The task is to find, among 16 crystals that contain carbon, one with a formation energy of -0.53 eV/atom, within 0.08 eV/atom. Candidates are calculated one by one with PBEsol in Quantum ESPRESSO 7.5.

The table lists the volume per atom of each candidate. The values come from earlier calculations.

```
candidate    structure  volume per atom (Å³)
TiTaVC2            R3m                 11.34
SiC           P4_2/mnm                 10.78
Ti6CN5            P2/m                  9.39
Hf3Ti3CN5         P2/m                 10.55
Hf4Nb2C3N3          Pm                 11.45
Ta2V3C5          P-6m2                  9.99
Ti2AlC             R3m                 13.62
HfNb5C3N3           Cm                 10.97
GePb5C2            R3m                 24.72
CuCSN              R3m                 16.55
Al2CS            P-4m2                 15.17
La3Mn3Al2C2      P-4m2                 19.14
Ti3Nb3C4         P-3m1                 12.51
Ta3SiC4          P-43m                 12.99
Ta4CN             P312                 13.29
TaVCN             Pmm2                  9.89
```

Earlier results for crystals that contain carbon show a trend. Those with a larger volume per atom mostly have a higher formation energy. This guides the choice. Start with Ta3SiC4. Result: 0.14 eV/atom. The result is above the target. So the next pick is Ti6CN5, with a smaller volume per atom of 9.39 Å³. It gives -1.82 eV/atom. The last two results define a straight line. It meets the target near a volume per atom of 11.76 Å³. Closest left: Hf4Nb2C3N3, at 11.45 Å³, giving -1.38 eV/atom. The value falls short. The choice moves to a larger volume per atom: Ti3Nb3C4, at 12.51 Å³. It gives -0.60 eV/atom. This crystal matches the target -0.53 eV/atom. The search stops after four runs.